Controlling the net spin moment per atom of Cr2AsP (P-6m2) with the pressure: a worked exercise

The net spin moment per atom of Cr2AsP (P-6m2) depends on the pressure. We look for the pressure at which it equals 1.113 μB, within 0.006 μB. All runs use optB88-vdW in SIESTA. All crystal structures had been optimized with PBE before the calculations. The calculations are limited to the settings 0, 1.5, 3, 4.5 and 6 GPa.

Step 1: run at 4.5 GPa. The value is 1.046 μB. We are below the target. To find the direction, we make a second run at 1.5 GPa. It yields 1.099 μB. We are closer, but still short of the target. We push on to 0 GPa and get 1.130 μB. No available setting meets the tolerance. The target 1.113 μB falls between the results for 0 GPa and 1.5 GPa, which are neighbours. We report 1.5 GPa as the closest, giving 1.099 μB. Linear interpolation puts the target near 0.8 GPa.